Search for a target minimum direct gap among crystals that contain tin

Out of 14 crystals that contain tin, the search looks for one with a minimum direct gap of 3.626 eV ± 0.100 eV. Each candidate is calculated in turn with LDA in the unnamed code.

The table below lists, for each candidate, the formation energy obtained in earlier calculations.

```
candidate   structure  formation energy (eV/atom)
SrTiSnPbO6       Pmm2                     -2.5924
SrCaTiSnO6       Pmm2                     -2.9956
Zr2SnPbO6        Pmm2                     -2.7439
Sr2HfSnO6        I4/m                     -3.1560
Si3SnC4         P-43m                      0.0732
Li8SnO6        P6_3cm                     -2.0695
SrCaSn2O6      P4/mmm                     -2.4709
Ti2SnPb3O9         Cm                     -2.3082
HfSnPb2O6        C2/m                     -2.2659
Tl4GeSnF12      P-3m1                     -2.3837
Zn6SnO8         Fm-3m                     -1.5932
TiTl4SnF12      P-3m1                     -2.6378
LaAlSnPbO6      F-43m                     -2.6257
HfTl4SnF12      P-3m1                     -2.7098
```

In earlier results for crystals that contain tin, the minimum direct gap was mostly smaller when the formation energy was higher. This tendency is used to select among the candidates. For HfSnPb2O6, the first crystal calculated, the minimum direct gap is 2.354 eV. This result is too low. A crystal with a lower formation energy is therefore next. This is SrCaTiSnO6, with a formation energy of -2.9956 eV/atom. It gives 3.531 eV. The search therefore ends with this crystal, having required two runs in total.